At which biaxial strain in the (001) plane does the mean nearest-neighbour distance of Al7Ni (C2/m) reach 2.6486 Å, within 0.0020 Å? Calculations with r2SCAN in the unnamed code are used to answer this question. Within this study, a crystal can be computed at -2.25, -1.5, -0.75 and 0 % only.

Starting at 0 % gives a value of 2.6673 Å. It is well established that stretching a crystal usually moves its atoms apart. As the current result was too high, the setting -1.5 % was the sensible next choice, and it returned 2.6497 Å. With this result inside the tolerance, the search is complete after two runs.